Which of 13 crystals that contain phosphorus has an effective electron mass of 1.89 mₑ, within 0.01 mₑ? We answer this by calculating the effective electron mass of one candidate after another with r2SCAN in VASP. The minimum direct gap of each candidate is known from earlier calculations and is listed below.

| candidate | structure | minimum direct gap (eV) |
|---|---|---|
| In2AsP | Pm | 0.518 |
| PbP2H5CI3 | Amm2 | 1.632 |
| AlIn2As2P | I-4m2 | 1.121 |
| Al8AsP7 | Cm | 1.870 |
| Al2GaInSbAsP2 | Cm | 0.339 |
| Ga7As6P | R3m | 1.069 |
| AlGa3PN3 | Cm | 0.446 |
| K4CdAsP | R3m | 1.148 |
| SrCaPCl | P4/mmm | 0.434 |
| In3AsP2 | I-4m2 | 0.687 |
| CaLaPO | R-3m | 2.598 |
| Al4As3P | Pmm2 | 1.763 |
| GaB2SbP2 | P3m1 | 0.622 |

Earlier results for crystals that contain phosphorus show that those with a larger minimum direct gap mostly have a larger effective electron mass. This guides the choice of candidates.

For AlGa3PN3, the first candidate, the effective electron mass comes out as 0.19 mₑ. The value is too low. We therefore turn to CaLaPO, whose minimum direct gap is larger at 2.598 eV, and obtain 1.89 mₑ. The search is thus complete after two runs, with this crystal as the result.